The search covers 11 crystals that contain zinc, with a target maximum zone-centre phonon frequency without LO shift of 675.9 cm⁻¹ and a tolerance of 20.0 cm⁻¹. Calculations are made with PBEsol in the unnamed plane-wave code, one candidate at a time.

The table below lists the mean nearest-neighbour distance of every candidate, as obtained in earlier calculations.

| candidate | mean nearest-neighbour distance (Å) |
|---|---|
| ZnO (P6_3mc) | 1.969 |
| Zn3CdS4 (Pmm2) | 2.345 |
| Mg2ZnCdSe4 (P4/mmm) | 2.731 |
| Zn3TeSeS (Imm2) | 2.430 |
| Mg3Zn2O5 (C2/m) | 2.106 |
| Zn2Cd2Te3Se (P3m1) | 2.630 |
| ZnFeCo2 (Heusler) | 2.429 |
| Mg5ZnTe6 (P-31m) | 2.914 |
| Zn2GaAgTe4 (I-42m) | 2.643 |
| TiZnO3 (R-3) | 1.898 |
| MgZnSn2O6 (R3) | 2.035 |

Among crystals that contain zinc, a larger mean nearest-neighbour distance has mostly been found together with a lower maximum zone-centre phonon frequency without LO shift in earlier calculations, and the search is guided accordingly.

1. First, Mg5ZnTe6 is calculated. Its maximum zone-centre phonon frequency without LO shift is 290.9 cm⁻¹.
2. Since the value is too low, Zn3CdS4 is calculated next for its smaller mean nearest-neighbour distance of 2.345 Å. The result is 331.8 cm⁻¹.
3. This is too low, so a crystal with a smaller mean nearest-neighbour distance is taken next: ZnO, with 1.969 Å. It gives 541.1 cm⁻¹.
4. Too low. A smaller mean nearest-neighbour distance is chosen next, that of TiZnO3 (1.898 Å), which yields 688.1 cm⁻¹.

With four runs made in total, this crystal is identified as the one sought.